# Protocol: the strain along [001] under uniaxial stress needed for a target minimum direct gap of Li2TaNbO6 (C2)

At which strain along [001] under uniaxial stress does the minimum direct gap of Li2TaNbO6 (C2) come to 3.88 eV, within 0.01 eV? I settle this with PBE calculations in SIESTA 5.4.2. Before these calculations, I had relaxed the crystal structures with PBEsol. I can run the calculations only at the following settings: -1, -0.5, 0, +0.5 and +1 %.

I start at 0 %. The result is 3.81 eV.

Too low so far. Since a single point does not tell me the direction, I run at -0.5 % as well and obtain 3.78 eV.

Drawing a straight line through the last two runs puts the target at roughly +1.17 %. I take +1 %, the nearest available, and get 3.88 eV.

With this the target is met, and I close the search after three runs.